# Value of biaxial strain in the (11-20) plane giving a required strain normal to the plane for Ag (hcp)

For Ag (hcp), the biaxial strain in the (11-20) plane is varied until the strain normal to the plane is −1.3 % within 0.2 %. All runs use EAM in LAMMPS. No settings other than -1.5, -0.75, +0.75 and +1.5 % are available for runs.

The search starts at +0.75 %, with a result of −0.7 %. So far the result is too high, and because a crystal that is stretched in a plane usually gets thinner across it, the search moves to +1.5 %: −1.4 %.

With −1.4 %, the run at +1.5 % meets the target after two runs. Exactly −1.3 % lies at about +1.393 %, by interpolation between runs.